### How the biaxial strain in the (001) plane changes the mean nearest-neighbour distance of SrCaTiMnO6 (Pmmm)

In this example we search for a value of the biaxial strain in the (001) plane. At that value, the mean nearest-neighbour distance of SrCaTiMnO6 (Pmmm) should be 2.0612 Å, give or take 0.0010 Å. We use PET-OMat-S in UPET 0.3.1 for every run. Only the following settings can be chosen for a run: -1.5, -0.75, 0, +0.75 and +1.5 %.

We begin at 0 %. The first run gives 2.0819 Å.

The current value is too high. Here the physics helps, since stretching a crystal usually moves its atoms apart. The next setting is therefore -1.5 %. It gives 2.0615 Å. That is what we wanted. The target of 2.0612 Å is reached within the tolerance, and the search ends after two runs.